## How to find the biaxial strain in the (001) plane that gives CoNiSiGe (P2_1) a wanted volume per atom

At which biaxial strain in the (001) plane does the volume per atom of CoNiSiGe (P2_1) reach 11.619 Å³, within 0.020 Å³? We answer this with calculations using PET-MAD-S 1.6 in UPET. Runs are available at -2, -1, 0, +1 and +2 % and at no other settings.

Starting at 0 %, the calculation returns 11.516 Å³. The result is too low, and stretching a crystal usually gives it more volume. Following that, we choose +1 % for the next run and obtain 11.625 Å³. That result is close enough to 11.619 Å³, and we can stop. An interpolation between the runs puts the exact target of 11.619 Å³ at about +0.94 %.